For GaInSbAs (P3m1), the in-plane stress depends on biaxial strain in the (0001) plane. Which value gives −0.644 GPa, within 0.100 GPa? PBE calculations in VASP decide. The choice of settings is fixed. Calculations can be done at -1, -0.5, +0.5 and +1 %, and at no other values.

At −0.5 %, the first run gives −0.467 GPa. Here the result is too high. It is known that more stretching needs more tensile stress. Following this, we try −1 %. It yields −0.952 GPa. At this point the search stops. Neither −1 % nor −0.5 % is within the tolerance, although −0.644 GPa lies between their results. The two are neighbours. Closest is −0.5 %, with −0.467 GPa. Interpolating linearly gives about −0.68 % for the target.